**Strain normal to the plane of Tl3AsSe3 (R3m) as a function of biaxial strain in the (10-10) plane**

At what biaxial strain in the (10-10) plane does the strain normal to the plane of Tl3AsSe3 (R3m) reach −2.514 %, within 0.200 %? Calculations with PBE in the unnamed plane-wave code answer this. Each run must use one of the listed settings. These are -2, -1, +1 and +2 %.

We start at −2 %. The result is 2.502 %. Here the result is too high. It is known that a crystal that is stretched in a plane usually gets thinner across it. Following this, we try −1 %. It yields 1.198 %. The linear estimate from the last two runs is +1.8 %. Nearest to that is +2 %, which gives −2.472 %. This is close enough to −2.514 %. The answer is +2 %, with −2.472 %, after three runs.

For reference, every run is listed below in sequence.

| strain (%) | normal strain (%) |
|---|---|
| −2 | 2.502 |
| −1 | 1.198 |
| 2 | −2.472 |